### Biaxial strain in the (0001) plane and the density of Li2TaNbO6 (R-3)

This section determines the biaxial strain in the (0001) plane at which the density of Li2TaNbO6 (R-3) reaches 5.98 g/cm³, within 0.01 g/cm³, using PBEsol calculations in Quantum ESPRESSO 7.5. Runs can be carried out at -0.8, 0, +0.8 and +1.6 %, and at no other setting.

The opening run is made at 0 % and gives 6.04 g/cm³.

It is known that stretching a crystal usually lowers its density. As the result so far is too high, the search moves to +1.6 %, where the value is 5.92 g/cm³.

A linear estimate from the last two results places the target near +0.80 %. The closest setting available, +0.8 %, yields 5.98 g/cm³.

With the result inside the tolerance, the search is complete after three runs.

The runs are summarized below in the sequence in which they were made.

| strain (%) | density (g/cm³) |
|---|---|
| 0 | 6.04 |
| 1.6 | 5.92 |
| 0.8 | 5.98 |